Which of 14 crystals that contain arsenic has a band gap of 3.261 eV, within 0.100 eV? The band gap is calculated with HSE06 in the unnamed plane-wave code, one candidate at a time. The crystal structures used here come from relaxations done with PBE.

Known mean atomic mass for all candidates:

\begin{tabular}{lr}
\hline
candidate & mean atomic mass (u) \\
\hline
TaAsO4 (Pnna) & 53 \\
K2TaAsO6 (Fm-3m) & 43 \\
GaIn4Bi3As2 (I-4m2) & 131 \\
GaInSbAs3 (P3m1) & 89 \\
Mg4SiSn3As8 (P3m1) & 68 \\
AlGaIn2As4 (P3m1) & 78 \\
Ga2SbAs (R3m) & 84 \\
AlGa4Sb3AsP (Cm) & 78 \\
Ga5As4P (R3m) & 68 \\
Sn3As4 (P6\_3/m) & 94 \\
AlGaInAs3 (P3m1) & 73 \\
CdAs (NiAs type) & 94 \\
Rb2As3 (Fmmm) & 79 \\
KNaTaAsO6 (F-43m) & 41 \\
\hline
\end{tabular}

Within crystals that contain arsenic, earlier results suggest that a higher mean atomic mass mostly means a smaller band gap. Candidates picked with that in mind.

1. The first crystal calculated is AlGaIn2As4, giving 0.510 eV.
2. Since the last result is too low, tried KNaTaAsO6 (a lower mean atomic mass, 41 u) and got 3.650 eV.
3. Linear estimate from the last two results: target near a mean atomic mass of 46 u. Closest remaining candidate is K2TaAsO6 (43 u). Result: 3.289 eV.

Match found: this is the crystal that was looked for. Search closed.